At which strain along [110] under uniaxial stress does CsPbBr3 (cubic perovskite) reach a uniaxial stress of −0.14 GPa, within 0.04 GPa? This is answered with PET-OMAD-S calculations in UPET. Only the settings -3, -1.5, +1.5 and +3 % are available for calculation.

Run 1 is at +3 % and gives 0.37 GPa. The last result was too high. The relevant physical fact is that more stretching needs more tensile stress. Accordingly, +1.5 % was chosen next. This run gave 0.16 GPa. A linear estimate gives about −0.6 %. The nearest setting that can be used is −1.5 %. It gives −0.15 GPa. This result matches the target of −0.14 GPa within the tolerance. The search ends here, after three runs.